For FeNi (P4/mmm), the lattice parameter a is to be brought to 2.568 Å, within 0.010 Å, by choice of share of Fe replaced by Pt. Each run is a calculation with PBEsol in the unnamed plane-wave code. The set of settings for which results can be obtained is limited to 0, 25, 50, 75 and 100 %.

First run: 75 %, result 2.640 Å.

This is too high. One run does not show which way to go, so a second run is made at 100 %. It gives 2.682 Å.

A line through the last two points meets the target at about 32 %. The run at 25 %, the nearest setting, yields 2.525 Å.

A straight line through the last two runs reaches the target at about 46 %. The nearest available setting is 50 %, which gives 2.572 Å.

The tolerance is met, so no further run is needed.